**A crystal with a target formation energy among crystals of four elements**

The aim is to find which of 10 crystals of four elements has a formation energy of -0.636 eV/atom, within 0.100 eV/atom. The formation energy is calculated for one candidate at a time, with MACE-MPA-0 in MACE 0.3.16. The mean nearest-neighbour distance of each candidate is known from earlier calculations. The following table lists these values.

| candidate | mean nearest-neighbour distance (Å) |
|---|---|
| HfSi2GeO8 (Immm) | 1.838 |
| NiPdIr2Ge4 (Pm) | 2.463 |
| NaLiMn2S4 (Pm) | 2.294 |
| Ti2NbVN4 (C2/m) | 2.080 |
| Ba3Zr2HfO9 (P-3m1) | 2.287 |
| LaGa2FePt (I-4m2) | 2.664 |
| In2CdTe2Se2 (Aem2) | 2.706 |
| ZrHfGe2O6 (P4/mmm) | 2.197 |
| Sr2Zr3SnO9 (P4/mmm) | 2.267 |
| NbSi2BiO8 (I-4m2) | 1.755 |

Within crystals of four elements, earlier results show a trend. Those whose mean nearest-neighbour distance is larger mostly have a formation energy that is higher. This trend guides which candidate is taken next.

The search starts with NiPdIr2Ge4, which gives -0.345 eV/atom.

Since the result is too high, NaLiMn2S4 is chosen next for its smaller mean nearest-neighbour distance of 2.294 Å. It yields -0.681 eV/atom.

With this result, the target of -0.636 eV/atom is met within the tolerance. The crystal sought has thus been found.